The question addressed was which of 10 crystals of three elements would have a volume per atom of 11.51 Å³ with a tolerance of 0.80 Å³. Calculations with r2SCAN in the unnamed code were performed on one candidate at a time. For all candidates, the mean atomic mass was available beforehand. The values are listed below.

| candidate | structure | mean atomic mass (u) |
|---|---|---|
| La3InO | Pm-3m | 109.51 |
| Nb3MoN4 | Pmm2 | 53.84 |
| NaZnAs | P4/nmm | 54.43 |
| MoSi7C8 | R3m | 24.29 |
| Tl3AsSe3 | R3m | 132.14 |
| MgZn3O4 | Cm | 35.56 |
| Cd2HgSe3 | P3m1 | 110.39 |
| Ta4NiPt | I422 | 162.93 |
| MgPb2Br6 | P-31m | 102.01 |
| Cd3PbTe4 | Pm-3m | 131.85 |

The choice of candidates was guided by earlier results for crystals of three elements, in which the volume per atom was mostly larger where the mean atomic mass was higher.

La3InO was calculated first, and its volume per atom was found to be 26.30 Å³.

Being too high, the result led to the choice of MgZn3O4, a crystal with a lower mean atomic mass of 35.56 u, which yielded 11.81 Å³.

This crystal matched the target of 11.51 Å³, and the search ended after two runs.